## Setting the biaxial strain in the (001) plane so that In2O3 (Ia-3) has the required volume per atom

Task: determine the biaxial strain in the (001) plane for which the volume per atom of In2O3 (Ia-3) equals 12.762 Å³ to within 0.020 Å³, using r2SCAN calculations in VASP 6.6.1. The available settings are -3, -2, -1 and 0 %. Runs cannot be performed anywhere else.

We start at 0 % and obtain 13.181 Å³. At present the value is too high. It is known that stretching a crystal usually gives it more volume, so the search moves to -2 %. This gives 12.914 Å³.

A straight line through the last two runs reaches the target at about -3.1 %. The nearest available setting is -3 %, which gives 12.774 Å³. This is within the tolerance of the target, so the search ends here.

For reference, all of the runs are set out below in the order in which they were made.

```
strain (%)  volume per atom (Å³)
0                         13.181
-2                        12.914
-3                        12.774
```